Using GPAW 26.7.0 with WC, we search for the strain along [111] under uniaxial stress at which the band gap of MgO (rock salt) equals 4.48 eV, allowing 0.01 eV. Runs can be performed at 0, +0.75, +1.5 and +2.25 %, but not at any intermediate setting.

A first run at +2.25 % gives 4.40 eV.

Our first choice was an extreme setting, and its result was too low. All remaining candidates therefore lie on one side, and +0.75 % comes next, with a result of 4.56 eV.

By a linear estimate the target lies near +1.50 %. The nearest setting we can use is +1.5 %, which gives 4.48 eV.

This is within the tolerance, so the search ends here after three runs.